Finding the pressure that gives V3Si (Pm-3n) the density I want

The aim is to locate the pressure for which the density of V3Si (Pm-3n) comes to 6.28 g/cm³ within 0.07 g/cm³, using PBE in the unnamed code. We can run the calculation at -2, -1, 0, 1.8, 4.2, 9, 18, 30, 45 and 60 GPa and at no other setting.

The first run, at 0 GPa, gives 5.78 g/cm³. The value so far is too low, and since pressure raises the density, the next setting to try is 1.8 GPa, which gives 5.84 g/cm³. Following a linear estimate based on the last two runs, the target lies near 15.0 GPa. The nearest available choice, 18 GPa, gives 6.26 g/cm³. That falls within the tolerance, so no further runs are needed.